Among 13 crystals of space group I-42m that contain phosphorus, I looked for one with an effective electron mass of 0.090 mₑ (within 0.010 mₑ), calculating the candidates one after another with r2SCAN in VASP.

For each candidate, the band gap is known from previous calculations and is shown below.

```
candidate  band gap (eV)
Li3PO4               6.9
Al4AsP3              1.7
Al4SbAsP2            1.2
Ga4AsP3              1.7
In2CdSnP4            0.9
Ag3PS4               1.4
Ga4SbAsP2            1.0
In4GeP2Te            0.3
B4SbP3               1.2
Al4As3P              1.7
In2CdGeP4            1.1
In4As3P              0.3
In4AsP3              0.8
```

In earlier results for crystals of space group I-42m that contain phosphorus, those with a larger band gap have mostly had a larger effective electron mass as well, and this guides the choice here.

For the first candidate, Al4As3P, the calculated effective electron mass is 0.309 mₑ. That is too high, so the next candidate should have a band gap that is smaller: In4GeP2Te, with 0.3 eV. It gives 0.031 mₑ. The last two results, joined by a straight line, suggest a band gap of about 0.6 eV. That makes In4AsP3 the next choice, with 0.8 eV, and it returns 0.056 mₑ. From a straight line through the last two points, the target should lie at a band gap of around 1.5 eV. Ag3PS4, at 1.4 eV, is the closest of those left and gives 0.230 mₑ. Drawing a straight line through the two most recent results suggests a band gap near 0.9 eV, so the next candidate is In2CdSnP4, with 0.9 eV, which yields 0.072 mₑ. A linear estimate from the last two results points to a band gap of roughly 1.0 eV. The nearest remaining crystal is Ga4SbAsP2 (1.0 eV), and its result is 0.097 mₑ. That matches the target of 0.090 mₑ, and the search ends after six runs.